## Which of the crystals that contain sodium meets a transverse speed of sound target

Target transverse speed of sound 1.21 km/s, tolerance 0.10 km/s, among 15 crystals that contain sodium. Calculations one candidate at a time, SevenNet-l3i5 in SevenNet.

The table gives the known mean atomic mass of each candidate.

| candidate | mean atomic mass (u) |
|---|---|
| Na2CrO2 (Immm) | 26 |
| NaNb2CuO6 (R3) | 37 |
| Na6Te2ClO8F (Fm-3m) | 32 |
| NaYSn2O6 (P4/mmm) | 45 |
| Ba3Na3Bi2P (P-6) | 103 |
| NaLiCu2O4 (P-1) | 28 |
| Na3Ta2SbO9 (P-3m1) | 46 |
| NaAgSe (P4/nmm) | 70 |
| Na2TaNbO6 (C2) | 42 |
| Na2CuO2 (I4/mmm) | 28 |
| NaBO2 (P2_1/c) | 16 |
| Na4SiGeS6 (Cm) | 32 |
| NaYSi2O6 (P4/mmm) | 26 |
| BaNa2CdSb2 (Pmc2_1) | 90 |
| K2NaSbS4 (I-42m) | 44 |

Among crystals that contain sodium, those with a higher mean atomic mass have mostly had a lower transverse speed of sound in earlier results. The choice follows this trend.

First run on Na2TaNbO6: 2.24 km/s. A higher mean atomic mass should lower the result. Candidate NaAgSe (70 u) gives 1.46 km/s. Since the value is above the target, BaNa2CdSb2 follows, with its higher mean atomic mass of 90 u. It gives 1.24 km/s. This crystal meets the target within tolerance, found after three runs. End of search.